**Dependence of the energy above the undeformed crystal of BN (wurtzite) on uniaxial strain along x**

The aim is to find the uniaxial strain along x for which BN (wurtzite) has an energy above the undeformed crystal of 11 meV/atom, to within 1 meV/atom. Calculations with LDA, carried out in the unnamed code, serve this purpose. For this purpose, computations are limited to the values -3, -2.4, -1.8, -1.2 and -0.6 %.

The first run, at -1.8 %, gives 6 meV/atom.

The result so far is too low. The relation that the energy rises as the crystal is deformed further determines the side on which the search continues, and the calculation at -2.4 % yields 11 meV/atom.

The target is thereby reached within the tolerance, and the search closes after two runs.